Tuning the mean nearest-neighbour distance of PtIr5W6 (Pmm2) by pressure

At which pressure does the mean nearest-neighbour distance of PtIr5W6 (Pmm2) come to 2.7360 Å, within 0.0010 Å? Calculations with PW91, run in VASP, are used to settle this. Calculations are limited to a fixed set of settings, namely 0, 2.5, 5 and 10 GPa.

At 0 GPa, the starting point, the result is 2.7413 Å.

The value obtained so far is too high. Because pressure usually brings the atoms closer together, the search moves to 2.5 GPa, which gives 2.7353 Å.

The value is close enough to the target, and the workflow ends the search at this point.